**A target band gap for Al3Ga2InN6 (Cm) and the strain along [001] under uniaxial stress that yields it**

This search concerns Al3Ga2InN6 (Cm). We want its band gap to come to 2.439 eV, within 0.006 eV, by choosing the strain along [001] under uniaxial stress. Each setting is calculated with r2SCAN in VASP 6.6.1. Only a fixed set of settings is available. These are -0.5, 0, +0.5 and +1 %.

A first run at 0 % gives 2.474 eV. The result is above the target. We do not yet know the direction. A second run at -0.5 % gives 2.511 eV.

A linear estimate from the last two runs points to about +0.47 %. We take the nearest setting, +0.5 %. The result is 2.436 eV. This result matches 2.439 eV within the tolerance. So the search is complete.

The next table collects the runs described so far. They are listed in the order they were made.

| strain (%) | band gap (eV) |
|---|---|
| 0 | 2.474 |
| -0.5 | 2.511 |
| 0.5 | 2.436 |